Among 9 crystals that contain boron, one is sought whose minimum optical phonon frequency equals 150.15 cm⁻¹ to within 6.00 cm⁻¹. Calculations with WC in SIESTA are made for a single candidate at a time.

The candidates and their volume per atom, as obtained in earlier calculations, are tabulated below.

\begin{tabular}{lrr}
\hline
candidate & structure & volume per atom (Å³) \\
\hline
Ba2ZnB2O6 & R-3m & 12.300 \\
GaBPN & P3m1 & 11.902 \\
BP & wurtzite & 11.821 \\
InBP2 & R3m & 18.249 \\
B2SbAs & P3m1 & 16.104 \\
B2SbAs & P-4m2 & 16.068 \\
NiAuB & Pmn2\_1 & 11.830 \\
AlB2 & P6/mmm & 8.635 \\
LaSc3B & Pm-3m & 22.228 \\
\hline
\end{tabular}

For crystals that contain boron, previous results indicate that the minimum optical phonon frequency is mostly lower where the volume per atom is larger, and the search makes use of this. The search starts with B2SbAs (P3m1), which gives 104.57 cm⁻¹. With the value below the target, a candidate with a smaller volume per atom is needed, and GaBPN (11.902 Å³) gives 153.13 cm⁻¹. That matches the target of 150.15 cm⁻¹ to within tolerance, so this crystal is the one sought, found after two runs.